The share of Ge replaced by C required for a given longitudinal speed of sound of Si4Ge5Sn (Cm)

The question considered here is at which share of Ge replaced by C the longitudinal speed of sound of Si4Ge5Sn (Cm) reaches 7.507 km/s, to within 0.200 km/s. It is answered by calculations with PET-OMAD-S in UPET 0.3.1. Calculations can be performed only at the following settings: 20, 60, 80 and 100 %.

A first calculation at 100 % yields 9.494 km/s.

The next run uses 80 % and gives 8.173 km/s. It was chosen because the first run, at a setting at one end of the range, had given a value that was too high, which left only settings on one side.

Proceeding further in the same direction, the next run is made at 20 %. It gives 5.619 km/s.

A linear estimate from the last two results places the target near 64 %. The run is therefore made at 60 %, the closest setting available, and yields 7.077 km/s.

Although the target of 7.507 km/s is enclosed by the results for 60 % and 80 %, two neighbouring settings, both miss the tolerance. The best available setting is therefore 60 %, with 7.077 km/s. By linear interpolation, the target would be reached at about 68 %.